We want to find the biaxial strain in the (010) plane at which KPH2SO3 (Cm) has a volume per atom of 13.928 Å³, give or take 0.010 Å³. To get there, we run optB88-vdW in SIESTA. The runs are limited to -0.5, 0, +0.5 and +1 %, with nothing in between.

Starting at +0.5 %, we get 14.023 Å³. We know that stretching a crystal usually gives it more volume. With the current value too high, the sensible next step is -0.5 %, and that gives 13.830 Å³. From a straight line through the last two runs, the target should be around +0.01 %. We run at 0 %, the nearest available setting, and get 13.929 Å³. This is close enough to 13.928 Å³, within the tolerance, so the search is done after three runs.